## The strain along [11-20] under uniaxial stress required for a given density of WMoSe3S (P3m1)

The aim is to establish the strain along [11-20] under uniaxial stress for which the density of WMoSe3S (P3m1) lies within 0.009 g/cm³ of 8.162 g/cm³. To this end, runs at several settings were made with GFN1-xTB in tblite 0.8.0. Calculations can be performed only at the following settings: -1, 0, +1 and +2 %.

The initial run is made at 0 %. It gives 8.108 g/cm³. The next run uses -1 % and gives 8.168 g/cm³. This setting was chosen because the value so far was too low, and stretching a crystal usually lowers its density. The deviation from the target is within the tolerance, and the search ends here. Exactly 8.162 g/cm³ would, on interpolation between the runs, correspond to a setting of about -0.90 %.